Picking out one of the crystals of space group Aem2 by its mean nearest-neighbour distance

Out of 14 crystals of space group Aem2, which one has a mean nearest-neighbour distance of 2.4897 Å, within 0.0300 Å? We calculate mean nearest-neighbour distance one candidate at a time with r2SCAN in VASP.

What we do know up front is the mean atomic mass of every candidate:

| candidate | mean atomic mass (u) |
|---|---|
| La2TeSO2 | 78.25 |
| ZnIn2S4 | 60.47 |
| ZnCu2GeTe4 | 96.94 |
| ZnCu2GeS4 | 49.17 |
| ZnCu2GeSe4 | 72.62 |
| LaMgScO4 | 38.88 |
| LiVPO5 | 21.11 |
| ZnCu2SiTe4 | 91.37 |
| LaMgAlO4 | 36.31 |
| ZrZnCu2Se4 | 74.95 |
| LaLuMgO4 | 57.45 |
| TiZnCu2Te4 | 93.84 |
| GaHg | 135.16 |
| ZnCd2HgSe2S2 | 89.11 |

For crystals of space group Aem2, a higher mean atomic mass has mostly gone with a larger mean nearest-neighbour distance in earlier results, so that's a useful guide here.

The first candidate is LaLuMgO4, which gives 2.0749 Å. Since the result is below the target, we pick ZnCu2GeTe4 with its higher mean atomic mass of 96.94 u. That gives 2.5784 Å. Fitting a straight line through the last two results, we'd want a mean atomic mass of roughly 89.98 u. ZnCd2HgSe2S2 comes closest among the rest at 89.11 u. It gives 2.4878 Å. That matches the target of 2.4897 Å within the tolerance, so this crystal is the one we wanted.